Finding the biaxial strain in the (100) plane that gives Ba3Al2Si2 (Immm) a wanted strain normal to the plane

At which biaxial strain in the (100) plane does the strain normal to the plane of Ba3Al2Si2 (Immm) reach 1.2 %, within 0.1 %? This is answered with PBE calculations in SIESTA 5.4.2. The calculations are limited to -3, -1.5, +1.5 and +3 %, and no other settings are possible.

A first calculation at +1.5 % gives -0.5 %.

So far the result is too low. From physics we know that a crystal that is stretched in a plane usually gets thinner across it. Following that, the next run is at -3 %, which gives 1.2 %. The result falls within the tolerance. No further runs are needed.